Tuning the uniaxial stress of AlGa3As2P2 (Amm2) through the strain along [010] under uniaxial stress

Calculations with PBE in Quantum ESPRESSO are used to find the strain along [010] under uniaxial stress at which the uniaxial stress of AlGa3As2P2 (Amm2) comes to 1.412 GPa, within 0.300 GPa. The available runs cover -2.4, -1.2, +1.2 and +2.4 % and nothing in between.

At -2.4 %, the first calculation yields -2.965 GPa. The value so far is too low. Since more stretching needs more tensile stress, the next setting to try is -1.2 %, which gives -1.440 GPa.

A straight line through the last two runs reaches the target at about +1.0 %. The nearest available setting is +1.2 %, which gives 1.365 GPa. The value meets the target of 1.412 GPa within the tolerance. The search is complete after three runs.

Listed below, in order of execution, are the runs that the text has just walked through.

```
strain (%)  uniaxial stress (GPa)
-2.4                       -2.965
-1.2                       -1.440
1.2                         1.365
```